# Uniaxial stress of GaAlN2 (R3m) against strain along [1-100] under uniaxial stress, aiming for a target value

We want the strain along [1-100] under uniaxial stress that brings the uniaxial stress of GaAlN2 (R3m) to -2.84 GPa, give or take 0.30 GPa. Calculations with PBEsol, run in Quantum ESPRESSO, are used to find it. Only -1, -0.5, +0.5 and +1 % are on offer as run settings.

At -0.5 % the calculation returns -1.45 GPa. Because more stretching needs more tensile stress, and the current value is too high, -1 % is the setting to try next. It gives -2.91 GPa. That is within the tolerance of the target, so the search stops here after two runs. For the record, interpolation gives about -0.976 % as the setting for exactly -2.84 GPa.